Selecting from sheets that contain niobium by work function

PBE+D3(BJ) calculations in GPAW, one candidate at a time, are used to find which of 10 sheets that contain niobium has a work function of 5.6 eV to within 0.1 eV. Each candidate's mean nearest-neighbour distance is already known from earlier calculations, as listed below.

\begin{tabular}{lrr}
\hline
candidate & form & mean nearest-neighbour distance (Å) \\
\hline
Nb3MoS8 & single layer & 2.44 \\
NbWMo2S8 & 2 layers & 2.41 \\
HfNbS4 & single layer & 2.49 \\
NbVSe4 & single layer & 2.52 \\
NbWSe2S2 & single layer & 2.46 \\
HfNb3S8 & single layer & 2.48 \\
Nb2NiS5 & single layer & 2.34 \\
NbWO4 & single layer & 2.04 \\
NbSbSe4 & single layer & 2.62 \\
TaNbPdSe6 & single layer & 2.53 \\
\hline
\end{tabular}

The choice of candidates follows a trend seen earlier for sheets that contain niobium. Those with a larger mean nearest-neighbour distance mostly have a smaller work function.

1. First candidate: Nb3MoS8, work function 6.1 eV.
2. The result is too high. Moving to a larger mean nearest-neighbour distance, TaNbPdSe6 at 2.53 Å gives 5.2 eV.
3. Drawing a straight line through the last two results gives about 2.49 Å for the mean nearest-neighbour distance. Of those left, HfNbS4 (2.49 Å) is nearest: 5.4 eV.
4. A straight line through the last two results puts the target at a mean nearest-neighbour distance of about 2.45 Å. Nearest remaining: NbWSe2S2 (2.46 Å), which gives 5.6 eV.

This crystal meets the target within the tolerance. The search stops here.